### Finding a crystal with a chosen longitudinal speed of sound among crystals that contain iron

Which of 13 crystals that contain iron has a longitudinal speed of sound of 7.36 km/s, within 0.07 km/s? To find out, the longitudinal speed of sound was calculated for one candidate after another with MACE-MPA-0 in MACE.

The table below lists the volume per atom of each candidate, taken from earlier calculations.

```
candidate	volume per atom (Å³)
FeNi2Pt (P3m1)	12.79
FeCoB (Pbcm)	8.77
MnFe2Ni (P3m1)	11.06
Li4FeCuO4 (P2/m)	10.03
FePd3 (C2/m)	14.84
ScTaFe (Fmmm)	16.59
ScIn3Fe2S8 (R-3m)	21.49
FeNi2Pd (R3m)	12.56
GaFe2P (P2_1)	11.56
Fe3Pd (C2/m)	13.04
Ga2FeTe4 (P-42m)	31.24
FeGe2 (P4/mmm)	14.48
FeNi4Pd2Pt (P4mm)	12.91
```

In earlier results for crystals that contain iron, the volume per atom and the longitudinal speed of sound mostly move in opposite directions, with a larger volume per atom going with a lower longitudinal speed of sound, and this guided the choice.

First, FePd3 was calculated, and the result is 4.84 km/s. The result falls short of the target, so Li4FeCuO4 was chosen for its smaller volume per atom (10.03 Å³). It gives 6.16 km/s. Since the result is too low, I moved to FeCoB, whose volume per atom is smaller at 8.77 Å³, and this gives 7.35 km/s. Since this is within the tolerance, the search ended here with the crystal that was being looked for, having needed three runs.